The aim is to find the biaxial strain in the (0001) plane at which the mean nearest-neighbour distance of Ga2In2Sb3P (R3m) reaches 2.6454 Å within 0.0010 Å. Each run uses PBE+D3 in CP2K. Only the settings -1, 0, +1 and +2 % are available for calculation.

Run 1 is at 0 % and gives 2.6566 Å.

The last result was too high. The relevant physical fact is that stretching a crystal usually moves its atoms apart. Accordingly, -1 % was chosen next. This run gave 2.6458 Å.

The deviation from 2.6454 Å is within the tolerance. In total, the search took two runs.